The question is which of 9 crystals of space group Imm2 that contain phosphorus has an effective electron mass of 0.35 mₑ, within 0.01 mₑ. The effective electron mass was calculated for one candidate at a time, with r2SCAN in the unnamed code.

From earlier calculations, the band gap is already available for all candidates:

```
candidate    band gap (eV)
TiSnP2N6              1.21
Al2Ga2InP5            1.74
In5As2P3              0.57
Ga3SbAsP              0.68
GaIn4As2P3            0.64
In3AsP2               0.68
Ga5AsP3N              0.87
Ga2In3As2P3           0.79
Ga5As4P               1.20
```

As a guide, earlier results for crystals of space group Imm2 that contain phosphorus suggest that a larger band gap usually goes with a larger effective electron mass, and candidates are chosen on that basis. The calculation for GaIn4As2P3, the first candidate, gives 0.05 mₑ. Too low, so Ga5As4P was next, as its band gap of 1.20 eV is larger. The result was 0.07 mₑ. That is too low, so the next candidate should have a larger band gap: Al2Ga2InP5, at 1.74 eV. It gave 0.35 mₑ. This crystal is therefore the one that was sought.